The pressure is sought at which TiNiSi2Ge2 (C2) has a lattice parameter b of 7.91 Å (tolerance 0.02 Å). Runs are done with LDA in CP2K. Runs can only be made at the following settings: 0, 5, 10 and 20 GPa.

The first run, at 20 GPa, gives 7.67 Å. The result so far is too low, and pressure usually shortens the lattice parameters. On that basis the search continues with 5 GPa, which returns 7.91 Å. The search ends here, since the result is close enough to the target. Total: two runs.